At which biaxial strain in the (001) plane does the in-plane stress of MgF2 (rutile) come to 1.36 GPa, within 0.30 GPa? I answered this with calculations using PBE in VASP. Only -1.6, -0.8, +0.8 and +1.6 % can be used as settings.

Starting at +1.6 %, I obtain 2.64 GPa. At this point the result was too high. It is known that more stretching needs more tensile stress, so the next run used +0.8 % and gave 1.36 GPa. The value is within the tolerance, so the search was complete after two runs.